The aim is to find, among 10 films with (010) faces, a crystal whose ionisation energy is 4.988 eV to within 0.080 eV. Each candidate is calculated in turn with HSE06 using VASP 6.6.1. These calculations start from structures that had already been relaxed with PBE.

Here are the values of band gap for the candidates, all from earlier calculations:

| candidate | crystal structure | film | band gap (eV) |
|---|---|---|---|
| SrCO3(010) | Pnma | 10.3 Å | 5.196 |
| Ga3SbP2(010) | Imm2 | 6.1 Å | 0.164 |
| Pb5TeS4(010) | C2/m | 8.6 Å | 1.890 |
| Sc2GeTe3Se(010) | Imm2 | 8.8 Å | 1.229 |
| GeSn(010) | Imm2 | 7.2 Å, H-capped | 0.673 |
| SiGe3Sn2(010) | Cm | 6.4 Å, H-capped | 1.905 |
| Si4SO7(010) | – | 9 Å, S at the surface | 2.222 |
| Al2GaAs2P(010) | Imm2 | 12.0 Å | 1.779 |
| ZrSiN2O(010) | Cc | 5.7 Å | 3.679 |
| HfPbS3(010) | Pnma | 7.6 Å | 2.724 |

In earlier results for films with (010) faces, those with a larger band gap have mostly had a higher ionisation energy as well, and this guides the choice here.

1. First up is HfPbS3(010), with a result of 6.838 eV.
2. That is too high, so the next candidate should have a band gap that is smaller: Ga3SbP2(010), with 0.164 eV. It gives 4.762 eV.
3. From a straight line through the last two points, the target should lie at a band gap of around 0.443 eV. GeSn(010), at 0.673 eV, is the closest of those left and gives 4.898 eV.
4. A straight line through the last two results puts the target at a band gap of about 1.010 eV. Of the remaining candidates, Sc2GeTe3Se(010) comes closest at 1.229 eV, and it gives 4.958 eV.

This is the crystal we were looking for, so the search stops here.